There are 8 candidates, all crystals of space group P4/mmm that contain tellurium. The goal is a Fermi velocity of 7.5 ×10⁵ m/s, with a tolerance of 0.1 ×10⁵ m/s. Calculations use PBE in CP2K 2026.2, one crystal at a time.

Each candidate has a mean nearest-neighbour distance from earlier calculations. These are listed below.

| candidate | mean nearest-neighbour distance (Å) |
|---|---|
| Cd2TeS | 2.9379 |
| Mn2TeSe | 2.8271 |
| NbTeF2 | 2.2269 |
| MgCdTeSe | 2.9304 |
| MnCrTe2 | 2.9024 |
| AgInTe2 | 3.0214 |
| MgHgTeSe | 2.9332 |
| Hg2TeS | 2.9465 |

The choice is guided by earlier results for crystals of space group P4/mmm that contain tellurium. There, a larger mean nearest-neighbour distance usually means a higher Fermi velocity.

First up: Hg2TeS, with a calculated Fermi velocity of 6.2 ×10⁵ m/s. The result is too low. Next is AgInTe2, with a larger mean nearest-neighbour distance (3.0214 Å). It gives 7.4 ×10⁵ m/s. This is the crystal that was looked for. The search took two runs.